**Selecting a crystal with a target longitudinal speed of sound from crystals of space group P3m1 that contain phosphorus**

Which of 9 crystals of space group P3m1 that contain phosphorus reaches a longitudinal speed of sound of 4.46 km/s, within 0.10 km/s? To answer this, the longitudinal speed of sound is calculated with PET-OMAD-S in UPET, one candidate after another.

The mean atomic mass of each candidate is already known and is listed in the table below.

| candidate | mean atomic mass (u) |
|---|---|
| Ga2InP3 | 58 |
| AlInP2 | 51 |
| Al2GaAs2P | 51 |
| B2PN | 17 |
| Al2GaPN2 | 30 |
| Al2InP2N | 41 |
| Al2GaSb2P | 66 |
| Al2InAsP2 | 51 |
| In3AsP2 | 80 |

The choice of candidates is guided by earlier results for crystals of space group P3m1 that contain phosphorus, in which the longitudinal speed of sound is mostly lower where the mean atomic mass is higher.

Starting with Al2GaAs2P, the calculation gives a longitudinal speed of sound of 5.64 km/s. The result lies above the target, so the next candidate should have a higher mean atomic mass. This is Ga2InP3, whose mean atomic mass is 58 u, and it yields 5.24 km/s. Drawing a straight line through the two most recent results places the target near a mean atomic mass of 72 u, so Al2GaSb2P, the closest of those left at 66 u, is calculated next and yields 4.77 km/s. Since this is too high, a crystal with a higher mean atomic mass is taken next: In3AsP2, with a mean atomic mass of 80 u, which gives 4.43 km/s. This crystal is therefore the one that was sought, and the search ends here.